At what shear strain between [010] and [100] does Ge5Sn3 (Cm) reach a mean nearest-neighbour distance of 2.5988 Å, within 0.0005 Å? Calculations with PET-OMat-S in UPET can answer that, as follows. The set of settings is fixed at 0, +2.25, +4.5 and +6.75 %, and runs outside that set are not possible.

The first calculation is at 0 % and yields 2.6013 Å. At an end of the range, the first value was too high. There is nothing further out to try, so the search steps inward to +4.5 %, where the value is 2.5960 Å. A linear estimate based on the last two runs suggests +2.1 %. The closest setting is +2.25 %, and the calculation there gives 2.5988 Å. That counts as a match for the target, and the search is finished after three runs.